## Finding the share of Rh replaced by Ru that gives Rh (fcc) a set lattice parameter a

The lattice parameter a of Rh (fcc) depends on the share of Rh replaced by Ru. We look for the setting that gives 3.804 Å, within 0.001 Å. Each run uses optB86b-vdW in VASP. We restrict the search to the settings we can compute, which are 0, 25, 50, 75 and 100 %.

Run one uses 25 % and yields 3.799 Å. The result lies too low. A single run cannot show the trend. We test 75 % and get 3.792 Å.

The value moves away from the target. We go the other way, to 0 %. The result is 3.804 Å. Target met: 0 % yields 3.804 Å. This takes three runs.